Which of 10 crystals that contain platinum comes to a Fermi velocity of 2.946 ×10⁵ m/s, within 0.100 ×10⁵ m/s, is found by calculating the candidates one after another with PBEsol in SIESTA 5.4.2. Previous calculations have established the volume per atom of every candidate. These values are collected in the following table.

```
candidate,volume per atom (Å³)
FeNi2Pt (Pmmm),11.9
TaAl2Pt (I4/mmm),15.5
FePt3 (R-3m),14.3
PtMo (WC type),15.0
GaPt2Re (Heusler),15.1
CuPtSeO (R3m),14.2
GaPt3 (Cu3Au type),14.8
CdPt3 (Cu3Au type),15.8
CoPdPtRu (Pmmm),13.4
MgNbPt2 (P4/mmm),15.6
```

For crystals that contain platinum, earlier results suggest a useful rule: where the volume per atom is larger, the Fermi velocity is mostly higher too. This helps decide which candidate to try.

For PtMo, tried first, the Fermi velocity is 5.688 ×10⁵ m/s. This is too high, so the next candidate should have a smaller volume per atom: FeNi2Pt, with 11.9 Å³. It gives 2.742 ×10⁵ m/s. The last result lies below the target, which calls for a larger volume per atom. The candidate CoPdPtRu, at 13.4 Å³, yields 2.989 ×10⁵ m/s. That result lies within the tolerance, which makes this crystal the one being sought. The search ends after three runs.